The lattice parameter a of Al3InC3 (P-6m2) is to be brought to 3.395 Å, within 0.001 Å, by adjusting the share of C replaced by N. Each run is a MACE-MPA-0 calculation in MACE 0.3.16. Results can be obtained at 0, 4.76, 8.33 and 16.67 % and at no other setting.

The initial run is made at 16.67 % and gives 3.372 Å. The search began at the end of the range. That first value was too low. So the remaining settings all lie on one side. Next comes 4.76 %, which gives 3.385 Å.

The previous step moved towards the target without reaching it. Continuing to 0 % yields 3.396 Å. That result lies within the tolerance, and the search is complete. Interpolated between the calculated points, a value of exactly 3.395 Å lies at about 0.43 %.